# Screening of crystals that contain cobalt by bulk modulus

This search looked among 11 crystals that contain cobalt for one with a bulk modulus of 207 GPa, within 4 GPa, calculating one candidate after another with SevenNet-l3i5 in SevenNet.

Values of the volume per atom from earlier calculations are given below for all candidates.

| candidate | volume per atom (Å³) |
|---|---|
| NbCo2NiSi2 (Pmn2_1) | 12.34 |
| FeCoSn2 (P6/mmm) | 17.59 |
| CoPdGe2 (P2_1) | 14.51 |
| LuCo4P2 (P4_2/mnm) | 12.38 |
| MnFe6Co (P4/mmm) | 11.44 |
| CoNiRuSi6 (P3m1) | 13.64 |
| CoRuSi4 (R-3m) | 13.92 |
| FeCoNi2 (R-3m) | 10.91 |
| MnCoB8 (P2/m) | 7.30 |
| CoSn (CsCl type) | 15.70 |
| Ba4Co2P3Cl3 (C2/m) | 28.70 |

Among crystals that contain cobalt, earlier results had shown that the bulk modulus was mostly lower where the volume per atom was larger. The candidates were picked with this in mind. For FeCoSn2, the first candidate, the bulk modulus came out as 113 GPa. Being too low, the result pointed to a smaller volume per atom. MnCoB8 (7.30 Å³) was calculated next and gave 204 GPa. Its result matched 207 GPa within the tolerance, which made it the crystal looked for.